Matching a chosen ionisation energy within a set of films with (10-10) faces

This search goes through 11 films with (10-10) faces looking for an ionisation energy of 5.93 eV within 0.08 eV. The ionisation energy of each candidate comes from a separate LDA calculation in GPAW. Structure relaxation was done in an earlier step, using r2SCAN. Each candidate's band gap is known from previous calculations and is listed below.

| candidate | crystal structure | film | band gap (eV) |
|---|---|---|---|
| ZnS(10-10) | wurtzite | 9.8 Å | 2.16 |
| SiO2(10-10) | R32 | 4.6 Å | 4.01 |
| GeSn(10-10) | wurtzite | 3.7 Å, H-capped | 1.25 |
| AlP(10-10) | wurtzite | 10.0 Å | 1.79 |
| InN(10-10) | wurtzite | 6.1 Å | 0.61 |
| Al5GaN6(10-10) | P31m | 14.1 Å | 3.01 |
| Ge(10-10) | P6_3/mmc | 10.4 Å, H-capped | 0.66 |
| KSnAs(10-10) | P6_3mc | 3.6 Å | 0.67 |
| ScAl2GaO6(10-10) | P-3m1 | 10.9 Å | 2.41 |
| BP(10-10) | wurtzite | 8.3 Å | 0.66 |
| Al2GaB3N6(10-10) | P31m | 12.8 Å | 2.58 |

Earlier results for films with (10-10) faces show that those with a larger band gap mostly have a higher ionisation energy. This guides which candidate to try next.

We start with KSnAs(10-10), which gives 4.41 eV.

That is too low, so we move to a crystal with a larger band gap: Al2GaB3N6(10-10), at 2.58 eV. It gives 5.27 eV.

We need to go up, so we try Al5GaN6(10-10), whose band gap of 3.01 eV is larger. The calculation gives 6.10 eV.

The search ends here without a match. Based on the results so far and the rule that guided the search, the wanted crystal should have a band gap between 2.58 eV and 3.01 eV, but none of the untried candidates falls in that range. The closest result came from Al5GaN6(10-10), at 6.10 eV.